Calculations with VASP at the PBE level were used to find the strain along [100] under uniaxial stress for which the density of MnB (Pnma) lies within 0.005 g/cm³ of 6.517 g/cm³. Only a fixed set of settings could be run, namely -1, 0, +1 and +2 %.

The first run, at 0 %, gave 6.548 g/cm³.

The last result was too high, and because stretching a crystal usually lowers its density, the following run used +1 %. It returned 6.517 g/cm³. With this value inside the tolerance, I ended the search, having made two runs.